Take GaP (zinc blende). Which strain along [110] under uniaxial stress gives it a volume per atom of 20.340 Å³, to within 0.020 Å³? We'll find out by running HSE06 in VASP. We can't pick any setting we like. We can run at -2, -1, 0, +1 and +2 %, and only there.

First run: +1 %. Result: 20.461 Å³. Our value is too high. Because stretching a crystal usually gives it more volume, the next step is -1 %. It gives 20.228 Å³. A linear estimate from the last two runs says about 0.0 %. Closest available is 0 %. It gives 20.342 Å³. This one is within the tolerance. So we are finished. It took three runs.